The aim is to find the share of Ti replaced by Hf at which TiTe (WC type) has a lattice parameter c of 3.744 Å, to within 0.010 Å. The runs use r2SCAN+rVV10+SOC in the unnamed code. Calculations can be done at 0, 33.3, 50, 83.3 and 100 % and at no other setting.

At 0 %, the result is 3.630 Å.

Too low on the first run, at the edge of the range. Only one direction is left to search. With 50 %, the result is 3.738 Å. This meets the target, and we stop.